# Finding the pressure that gives Ba3Hf3Al2 (P-4m2) a chosen density of states near the Fermi level

We searched for the pressure that gave Ba3Hf3Al2 (P-4m2) a density of states near the Fermi level of 1.22 states/eV per atom, within 0.01 states/eV per atom. The calculations used PBEsol in ABINIT 10.8.3. Runs were possible only at 0, 1.5, 3 and 6 GPa.

We started at 0 GPa. The result was 1.24 states/eV per atom.

The first run sat at the edge of the available settings, and its value came out too high. That left one side to search. 1.5 GPa came next and gave 1.22 states/eV per atom.

This lay within the tolerance of the target, so we stopped.